ScN (rock salt): the share of Sc replaced by In at which a target heat capacity at 300 K is reached

It is to be determined at which share of Sc replaced by In a heat capacity at 300 K of 20.73 J/(K·mol of atoms) ± 0.10 J/(K·mol of atoms) is obtained for ScN (rock salt). PBEsol calculations are run in VASP for this. The runs are restricted to 0, 25, 50, 75 and 100 %.

The first run is made at 100 %, and 21.73 J/(K·mol of atoms) is obtained. Too high a value was returned by the first run, made at an extreme setting. This left settings on a single side, of which 50 % was taken next. It gave 20.67 J/(K·mol of atoms). The result lies close enough to the target, and no further runs are needed. In total, two runs were made. Interpolation between the runs places exactly 20.73 J/(K·mol of atoms) at about 52.8 %.